**Finding the pressure that sets the band gap of KTi2BiO6 (P4/mmm)**

The target is a band gap of 1.811 eV for KTi2BiO6 (P4/mmm), within 0.006 eV. The setting to vary is the pressure. Each run uses WC in PySCF 2.15.1. The structures come from an earlier relaxation with PBEsol. The available settings are 0, 2.5, 5 and 10 GPa, and no others.

The first run is at 2.5 GPa. It gives 1.843 eV. This is above the target. With only one run, the direction is unclear. So we also run at 10 GPa. The result is 1.925 eV. A linear estimate from the last two runs gives about -0.4 GPa. The closest setting we can use is 0 GPa. The result is 1.813 eV. This is within the tolerance. The search ends.